# Search over biaxial strain in the (100) plane for the target effective hole mass of BiSbSe3 (Cc)

This search looks for the biaxial strain in the (100) plane at which the effective hole mass of BiSbSe3 (Cc) comes to 0.642 mₑ, within 0.007 mₑ, using PBE in GPAW 26.7.0. The available runs cover -2, -1, 0, +1 and +2 % and no other settings.

The search begins at 0 %, with a result of 0.675 mₑ. The value lies above the target. A single run gives no direction, so we try +1 % next and obtain 0.709 mₑ.

A linear estimate from the last two runs puts the target near -1.0 %. We run at -1 %, the closest available setting, and obtain 0.644 mₑ. The run at -1 % gives 0.644 mₑ, which meets the target of 0.642 mₑ. The search takes three runs.